Finding the biaxial strain in its plane that gives SbAsTe2S (single layer) a chosen mean nearest-neighbour distance

This section searches for the biaxial strain in its plane that brings the mean nearest-neighbour distance of SbAsTe2S (single layer) to 2.804 Å, to within 0.001 Å, using PET-OMat-S+D3(BJ) calculations in UPET. Only the settings 0, +0.8, +1.6 and +3.2 % are available for runs.

The search starts at +3.2 %, with a result of 2.818 Å.

It is known that stretching a crystal usually moves its atoms apart. As the value obtained so far is too high, the search moves to +1.6 %, and the result there is 2.804 Å.

The target, 2.804 Å, is reached within the tolerance, so the search ends.